Matching a target electron affinity among films with (100) faces

The question was which of 8 films with (100) faces had an electron affinity of 2.63 eV, within 0.10 eV. The electron affinity was calculated for one candidate at a time with rev-vdW-DF2 in VASP. The calculations used structures previously relaxed with PBE.

Earlier calculations had given the band gap for each candidate, listed in the table below.

```
candidate	crystal structure	film	band gap (eV)
ZrHfO4(100)	Pmmn	7.2 Å	3.540
SnSiO4(100)	Pmn2_1	9.0 Å	0.277
HfO2(100)	Pca2_1	5.3 Å	4.007
In2SbAs(100)	Pmn2_1	6.8 Å	0.400
BaBrCl(100)	P4/nmm	12.3 Å	4.608
TiSnO4(100)	Cmmm	10.0 Å	0.926
TiO2(100)	C2/m	5.9 Å	3.229
NbCuO3(100)	C2/m	10.2 Å	1.389
```

The search was guided by a trend seen earlier for films with (100) faces: where the band gap was larger, the electron affinity was mostly smaller.

1. For the first candidate, NbCuO3(100), the result was 4.39 eV.
2. Since the value exceeded the target, the next candidate was ZrHfO4(100), with a larger band gap of 3.540 eV. Its result was 2.68 eV.

With this result the crystal sought was found, and no further candidates were calculated.